The aim is to find the biaxial strain in the (10-10) plane at which CdTe (P3_121) has an in-plane stress of −0.49 GPa to within 0.10 GPa. Each run is a CHGNet 0.3.0 calculation in the chgnet package. The accessible settings are limited to -3, -1.5, +1.5 and +3 %.

At +3 %, the first calculation yields 1.08 GPa.
Because more stretching needs more tensile stress, a value that is too high points to −1.5 % as the next setting. That run gives −0.48 GPa.
This is within the tolerance, so the search ends after two runs.